## Finding the isotropic strain at which Ru (hcp) reaches a target shortest interatomic distance

At what isotropic strain does Ru (hcp) reach a shortest interatomic distance of 2.752 Å, within 0.020 Å? Calculations with PBE in the unnamed plane-wave code can answer that, as follows. Only the following settings can be run: -0.73, 0, +0.77, +1.72 and +5.56 %.

The first run, at +1.72 %, gives 2.706 Å. Here it helps to recall that stretching the lattice lengthens the bonds. The value is currently too low, so the next run uses +5.56 % and gives 2.809 Å. No setting hits the target. The target of 2.752 Å lies between the results for +1.72 % and +5.56 %, which are neighbouring settings, but neither result is within tolerance. The closest is +1.72 %, with 2.706 Å. A straight line between the two results reaches the target at about +3.43 %.